**Search over isotropic strain for a chosen pressure of AgCl (CsCl type)**

r2SCAN calculations in the unnamed code are used to find the isotropic strain at which AgCl (CsCl type) has a pressure of 4 GPa, to within 1 GPa. Only the settings -4.08, -1.88, +2.25 and +5.82 % are open for runs.

The first run, at -4.08 %, gives 10 GPa. Current value: too high. It is known that compressing the lattice raises the pressure. This points to +2.25 % as the next setting, and it gives -3 GPa. Drawing a straight line through the last two results gives about -1.2 %. -1.88 % is the nearest setting and yields 4 GPa. That is near enough to 4 GPa, so the search ends after three runs.